Finding the biaxial strain in the (110) plane at which MnFeNi6 (P4/mmm) reaches a target maximum atomic spin moment

Target: a maximum atomic spin moment of 3.23 μB for MnFeNi6 (P4/mmm), within 0.01 μB. Setting to vary: biaxial strain in the (110) plane. Each value is calculated with PBE in FLEUR MaX-R8.1. Runs are possible only at -2.4, -1.2, 0, +1.2 and +2.4 %.

At 0 %, the first run gives 3.29 μB. Too high. With one point the direction is unclear. A second run at -1.2 % gives 3.26 μB.

The last two runs define a straight line. It meets the target at roughly -2.4 %. At -2.4 %, the nearest setting, we get 3.23 μB. This is within the tolerance. The search ends after three runs.